This section describes a search among 13 crystals of space group Fm-3m for a Young's modulus of 191.65 GPa, allowing 10.00 GPa. Candidates are calculated one at a time with PBEsol in VASP.

Earlier calculations provide the mean nearest-neighbour distance of every candidate. These values are collected in the following table.

```
candidate  mean nearest-neighbour distance (Å)
Cr3Mo                                   2.5145
Sr6GeO8                                 2.2675
VMo3                                    2.6740
Cu7W                                    2.5786
FeW3                                    2.6675
BaSr3                                   4.0986
Rb2TeBr6                                2.9430
Ba2ZrNbO6                               2.2142
Ba2SbPO6                                2.0316
GaFe3                                   2.4533
LaYAl2O6                                2.0176
KLi3                                    3.4610
Rb2SeCl6                                2.6526
```

To guide the choice, we rely on earlier results for crystals of space group Fm-3m: in these, a larger mean nearest-neighbour distance is mostly found together with a lower Young's modulus.

1. The search opens with Rb2TeBr6, which gives 16.71 GPa.
2. The result lies below the target, and we therefore turn to a crystal with a smaller mean nearest-neighbour distance: Ba2ZrNbO6, whose mean nearest-neighbour distance is 2.2142 Å. It gives 240.34 GPa.
3. A straight line through the last two results puts the target at a mean nearest-neighbour distance of about 2.3729 Å. Of the candidates left, GaFe3 comes nearest, at 2.4533 Å, and it gives 190.35 GPa.

Since the result falls within the tolerance, the search ends with this crystal.